Finding the share of O replaced by F at which Ta2O5 (Cmmm) reaches a target lattice parameter c

This section seeks the share of O replaced by F that brings the lattice parameter c of Ta2O5 (Cmmm) to 3.8576 Å, within 0.0020 Å. The calculations are done with PBE in VASP. Within this work, runs are possible at 0, 5, 10 and 20 % and at no other settings.

At 20 %, the first run yields 3.8508 Å. Because the opening run already used the outermost setting and came out too low, the search could move in one direction only. The next run used 10 %, with the result 3.8576 Å. Here the tolerance is met, and the search stops after two runs in total.